Finding the biaxial strain in the (001) plane at which Ba2LaNbO6 (C2/m) has a desired volume per atom

Using VASP with PBEsol, we searched for the biaxial strain in the (001) plane that brought the volume per atom of Ba2LaNbO6 (C2/m) to 15.616 Å³, within a tolerance of 0.030 Å³. Only the settings -3.6, -2.4, -1.2 and 0 % were available for the calculations.

A first calculation was performed at 0 % and yielded 15.799 Å³. The value obtained so far was too high. Since stretching a crystal usually gives it more volume, the search moved to -2.4 %, which gave 15.435 Å³.

A linear estimate from the last two runs placed the target near -1.2 %. The run at -1.2 %, the closest available setting, yielded 15.618 Å³. With this value within the tolerance, the search ended.